At what biaxial strain in the (10-10) plane does SiC (P3m1) reach a strain normal to the plane of −0.86 %, within 0.10 %? To find out, I run calculations with PBE in GPAW. For reference, the settings that can be run are -3, -1.5, +1.5 and +3 %. Values in between cannot be computed directly.

I start at −3 %, which gives 1.10 %. So far the result is too high. It is known that a crystal that is stretched in a plane usually gets thinner across it. That points to −1.5 % as the next setting, and it gives 0.52 %. From the last two runs, a linear estimate gives +2.1 %. The closest setting available is +1.5 %, and it gives −0.47 %. Linearly, the last two runs point to about +2.7 %. The run at +3 %, as close as the settings allow, gives −0.90 %. The result is within the tolerance, so no further runs are needed. The search took four runs in total.